Adjusting the pressure to reach a wanted volume per atom in RuPbO3 (cubic perovskite)

We want the pressure at which RuPbO3 (cubic perovskite) has a volume per atom of 12.52 Å³. A deviation of up to 0.03 Å³ is acceptable. The calculations use PBE in the unnamed plane-wave code. Only the settings 0, 2.5, 5, 7.5 and 10 GPa are available for the calculations.

Step 1: run at 0 GPa. The value is 12.70 Å³.
Physics helps here: pressure lowers the volume per atom. The current value is too high. So we move to 2.5 GPa. Its result is 12.51 Å³.
The value matches the target within the tolerance. The search is complete after two runs.